We set out to find which thickness of a film with (001) faces gives SrIn2Pt (Cmcm) a work function of 3.45 eV, within 0.01 eV, by calculating with PBEsol in SIESTA 5.4.2. The structures used here come from an earlier relaxation with PBE, a different method from the one used for the values. The calculations can only be run at a fixed set of settings, however: 4, 8, 12 and 16 Å.

A first calculation at 8 Å comes out at 3.50 eV. Too high, then. Since one result says nothing about the direction of change, a further run follows at 4 Å, producing 3.45 eV. That lies within the tolerance, and no further runs are needed.